### Finding the biaxial strain in the (100) plane at which AlTlSe2 (I4/mcm) reaches a target volume per atom

At which biaxial strain in the (100) plane does the volume per atom of AlTlSe2 (I4/mcm) come to 25.710 Å³, within 0.040 Å³? Calculations with PBEsol, run in ABINIT, are used to settle this. No runs can be made between the listed settings, which are 0, +0.75, +1.5 and +2.25 %.

The search begins at 0 %, where the calculation gives 25.255 Å³. The latest result is too low. The next setting is taken from the side indicated by the fact that stretching a crystal usually gives it more volume, so the search proceeds to +1.5 %, where the value is 25.733 Å³. This result lies within the tolerance around the target of 25.710 Å³, so the search stops here after two runs. Interpolation between the runs gives about +1.428 % as the setting for exactly 25.710 Å³.